### Crystals that contain nickel: locating a target maximum zone-centre phonon frequency without LO shift

Among 11 crystals that contain nickel, which has a maximum zone-centre phonon frequency without LO shift of 245.39 cm⁻¹, within 7.00 cm⁻¹? We calculate the maximum zone-centre phonon frequency without LO shift for one candidate after another with PBEsol in VASP.

The candidates and their known mean atomic masses:

```
candidate   structure  mean atomic mass (u)
Al2NiRu       Heusler                    53
NiS               R3m                    45
InNi2Sb        Pmn2_1                    88
Ni2Si          I4/mmm                    48
NiPt        CsCl type                   127
Ni2OsSi       Heusler                    84
Al4NiCu2Pt       Pmmm                    61
Ni2SeS           P3m1                    57
NiRu2Mo         P-6m2                    89
NiCuSn         I4/mmm                    80
Cd4Ni           Im-3m                   102
```

In earlier results for crystals that contain nickel, crystals with a higher mean atomic mass mostly have a lower maximum zone-centre phonon frequency without LO shift. This rule, which applies to crystals that contain nickel, directs the search.

A first calculation, for NiS, yields a maximum zone-centre phonon frequency without LO shift of 391.54 cm⁻¹. The value exceeds the target, so the choice moves to a higher mean atomic mass. NiRu2Mo (89 u) gives 249.16 cm⁻¹. This crystal is the one sought, and the search ends.